**Searching among crystals of three elements for a crystal with a chosen mean nearest-neighbour distance**

The aim is to find which of 10 crystals of three elements has a mean nearest-neighbour distance of 2.540 Å, within 0.020 Å, calculating one candidate at a time with PBE in VASP 6.6.1.

Known values of mean atomic mass for the candidates are collected below.

| candidate | structure | mean atomic mass (u) |
|---|---|---|
| W5Mo3N8 | Cm | 82.4 |
| PdTeSe | C2/m | 104.3 |
| LaY3O6 | Pm | 50.2 |
| WGeO5 | I4mm | 48.1 |
| Ca2InN | Cmcm | 52.2 |
| KAg3Se2 | C2/m | 86.8 |
| Ti2AlRh | P4/mmm | 56.4 |
| AlNi6Ru | P4/mmm | 60.0 |
| LuH2Cl | P6/mmm | 53.1 |
| LiZnPt2 | P4/mmm | 115.6 |

Guiding the choice is a rule from earlier results for crystals of three elements: a higher mean atomic mass mostly comes with a larger mean nearest-neighbour distance.

1. For the first candidate, LaY3O6, the mean nearest-neighbour distance comes out at 2.280 Å.
2. Since the result is too low, AlNi6Ru is chosen next for its higher mean atomic mass of 60.0 u, and it gives 2.532 Å.

The search is complete after two runs, since this crystal meets the target.